The aim here is to identify, among 12 crystals that contain zirconium, a crystal whose formation energy equals -0.7491 eV/atom within 0.1000 eV/atom. Candidates are calculated one after another with PBEsol in VASP 6.6.1.

Previous calculations supply the following values of the mean nearest-neighbour distance for the candidates.

| candidate | structure | mean nearest-neighbour distance (Å) |
|---|---|---|
| Zr3CuPd3Si2 | P-62m | 2.5559 |
| BaSc2ZrO6 | P2_1/c | 2.0425 |
| Ba2Zr3SnO9 | P4/mmm | 2.2501 |
| ZrTiSn2O6 | R3m | 2.0052 |
| ZrCo7Si8 | Pmmm | 2.3563 |
| BaZrPb2S7 | Imma | 2.6610 |
| SrZrTiPbO6 | P4mm | 2.0821 |
| Zr3HfNb2C3N3 | Pm | 2.2441 |
| Zr2Au | I4/mmm | 2.9540 |
| ZrHfTi2Se8 | P422 | 2.5135 |
| CaZrO2F2 | R3m | 2.1586 |
| ZrHfSiO6 | P1 | 1.7668 |

The choice is guided by a trend in earlier results for crystals that contain zirconium: those with a larger mean nearest-neighbour distance mostly show a higher formation energy.

The search begins with BaSc2ZrO6, whose formation energy is calculated to be -3.2770 eV/atom.

This result is too low, so a crystal with a larger mean nearest-neighbour distance is taken next: BaZrPb2S7, with a mean nearest-neighbour distance of 2.6610 Å. It gives -0.6933 eV/atom.

This crystal is therefore the one sought, and the search ends.